Among 11 crystals of two elements, we look for a minimum direct gap of 3.7 eV, allowing a tolerance of 0.1 eV. The minimum direct gap is computed with r2SCAN+rVV10 in VASP 6.6.1, one candidate at a time. All structures used here were relaxed beforehand with rVV10. The table below lists the known mean atomic mass of every candidate.

```
candidate    structure  mean atomic mass (u)
WS2           P6_3/mmc                  82.7
GaN           P6_3/mmc                  41.9
PbO             P4/nmm                 111.6
SnSe2        CdI2 type                  92.2
MgCl2           P4/mmm                  31.7
SiC        zinc blende                  20.0
GeSe              Pnma                  75.8
SiC             P6_3mc                  20.0
WTe2          P6_3/mmc                 146.3
GeSe         rock salt                  75.8
MoTe2         P6_3/mmc                 117.0
```

Earlier results for crystals of two elements show a tendency for the minimum direct gap to be smaller when the mean atomic mass is higher. This is used to guide the selection. The search begins with WTe2. Its minimum direct gap is 1.0 eV. The value falls short of the target, so we turn to a lower mean atomic mass and calculate GeSe (rock salt) (75.8 u), which yields 0.2 eV. With GeSe (rock salt), the value moves away from the target rather than toward it, showing that the mean atomic mass is not the only factor. The search goes on. With the result below the target, we continue with SiC (zinc blende), whose mean atomic mass is lower at 20.0 u. It gives 5.0 eV. The last two results define a straight line that reaches the target at a mean atomic mass of about 35.1 u. The nearest candidate still available is MgCl2, with 31.7 u, and its result is 3.7 eV. This value agrees with the target of 3.7 eV within the tolerance, so this crystal is the one looked for.